# Search among crystals that contain rubidium for a target band gap

Sought: a crystal among 12 crystals that contain rubidium whose band gap is 1.2 eV, within 0.2 eV. The band gap is obtained with HSE06 in VASP 6.6.1, for one candidate at a time. Relaxation of the crystal structures had been carried out with PBEsol in advance.

For all candidates, the mean atomic mass is known beforehand. The values are listed below.

| candidate | structure | mean atomic mass (u) |
|---|---|---|
| RbAuTe | Pmma | 136.68 |
| Rb4TiPtF12 | P-3m1 | 45.16 |
| RbK2BiCl6 | Fm-3m | 58.53 |
| CsRbTl2BrCl5 | Imm2 | 88.43 |
| CsRbNiF6 | F-43m | 43.45 |
| Rb2TlSbCl6 | Fm-3m | 70.98 |
| Rb2MnF4 | I4/mmm | 43.12 |
| RbYS2 | R-3m | 59.62 |
| Rb4VGaF12 | P-3m1 | 38.36 |
| CsRbSnI6 | P4_2/mmc | 122.05 |
| RbHf2AlO6 | P4/mmm | 56.54 |
| RbGeI3 | cubic perovskite | 107.76 |

For crystals that contain rubidium, earlier results indicate that the band gap mostly falls as the mean atomic mass rises. Candidates were therefore chosen on this basis. For the first candidate, Rb4TiPtF12, a value of 5.0 eV is found. A crystal with a higher mean atomic mass is required, as the last value is too high. CsRbSnI6, whose mean atomic mass is 122.05 u, yields 0.6 eV. A straight line through the last two results puts the target at a mean atomic mass of about 111.56 u. Of the remaining candidates, RbGeI3 comes closest with 107.76 u, and it gives 0.8 eV. A straight line through the last two results puts the target at a mean atomic mass of about 79.18 u. Of the remaining candidates, Rb2TlSbCl6 comes closest (70.98 u), and it gives 1.8 eV. The straight line through the two latest results indicates a mean atomic mass of about 93.05 u. Among those left, CsRbTl2BrCl5, at 88.43 u, is nearest. It yields 1.3 eV. The target of 1.2 eV is matched within the tolerance by this crystal, and the search was closed after five runs.